### Selection of a crystal with a given maximum zone-centre phonon frequency without LO shift from crystals that contain tantalum

This search determines which of 11 crystals that contain tantalum reaches a maximum zone-centre phonon frequency without LO shift of 657 cm⁻¹ within 10 cm⁻¹. The maximum zone-centre phonon frequency without LO shift is obtained with PET-OMAD-S in UPET, for one candidate per run.

The candidates and their bulk modulus, as obtained in earlier calculations:

| candidate | bulk modulus (GPa) |
|---|---|
| TaNbSi2 (R-3m) | 160 |
| TaNb4CN4 (Amm2) | 294 |
| ZrTa2Nb2N5 (I4/mmm) | 291 |
| TaMoC2 (Imm2) | 302 |
| TaPtSi2 (P4/mmm) | 205 |
| TiTa2Al8Mo (Imm2) | 128 |
| Ta2Nb2Si3Ge (Pm) | 172 |
| ZrTaV2N4 (R-3m) | 280 |
| Ta2Nb2V3N7 (C2/m) | 266 |
| TaAu (P4/mmm) | 203 |
| TiTaNbN3 (Amm2) | 286 |

In earlier results for crystals that contain tantalum, crystals with a higher bulk modulus mostly also had a higher maximum zone-centre phonon frequency without LO shift, and this is used to direct the search.

The first candidate is TiTa2Al8Mo. Its maximum zone-centre phonon frequency without LO shift is 366 cm⁻¹. Since the value falls short of the target, the search moves to a higher bulk modulus. Ta2Nb2V3N7, at 266 GPa, gives 653 cm⁻¹. This crystal meets the criterion, which concludes the search.